The share of Ag replaced by Na at which AlAg2BS4 (I-4) attains a refractive index at 589 nm of 2.22, within 0.02, is sought through calculations with r2SCAN in VASP 6.6.1. Results are available solely for 0, 25, 50, 75 and 100 %.

At 50 % the result is 2.45. The result exceeds the target, and a single run fixes no direction, so a trial at 25 % is made, giving 2.55.

Reversing direction, the next run at 100 % yields 2.23. This is within the tolerance of the target, and the search ends.